## Screening crystals that contain antimony by minimum optical phonon frequency

Which of 11 crystals that contain antimony has a minimum optical phonon frequency of 112 cm⁻¹, within 3 cm⁻¹? We calculate the minimum optical phonon frequency for one candidate at a time with PBEsol in VASP 6.6.1.

Earlier calculations give the volume per atom of each candidate:

| candidate | structure | volume per atom (Å³) |
|---|---|---|
| GaB3SbAs3 | Pmm2 | 16.8 |
| Ga3InSb4 | P-43m | 30.1 |
| TaFeSb | half-Heusler | 17.0 |
| Ga2InSb2As | Imm2 | 28.5 |
| Al3SbP2 | P3m1 | 23.2 |
| AlGaIn2Sb4 | Cm | 31.8 |
| CdCuSb | half-Heusler | 20.5 |
| Sr3SbCl3 | Pm-3m | 34.3 |
| Al3BSb4 | P-4m2 | 26.3 |
| BiSbTe | P3m1 | 32.4 |
| CdAgSb | half-Heusler | 23.4 |

A guide for crystals that contain antimony: when the volume per atom is larger, the minimum optical phonon frequency is mostly lower. Earlier results show this.

The first calculation, for Al3SbP2, gives a minimum optical phonon frequency of 58 cm⁻¹. This lies below the target. We move to a smaller volume per atom and pick TaFeSb (17.0 Å³). It gives 184 cm⁻¹. With a straight line through the last two results, we expect the target near a volume per atom of 20.5 Å³. We take CdCuSb (20.5 Å³) and get 110 cm⁻¹. The target was 112 cm⁻¹, and this crystal meets it. We stop after three runs.